# Which biaxial strain in the (0001) plane brings the volume per atom of ZnCu6Ge (P-6m2) to its target value

Using PBEsol in GPAW 26.7.0, we searched for the biaxial strain in the (0001) plane that brings the volume per atom of ZnCu6Ge (P-6m2) to 12.32 Å³, with a tolerance of 0.03 Å³. The set of settings we were able to run comprises -1.6, -0.8, 0, +0.8 and +1.6 % and nothing else.

The search opened with a run at -0.8 %, which gave 11.94 Å³. Since stretching a crystal usually gives it more volume, and the value found so far was too low, the search shifted to +0.8 %, where the result was 12.19 Å³. A straight line through the last two runs reaches the target at about +1.63 %. The nearest available setting is +1.6 %, and the run there gave 12.32 Å³. Since this is within the tolerance, the search was complete.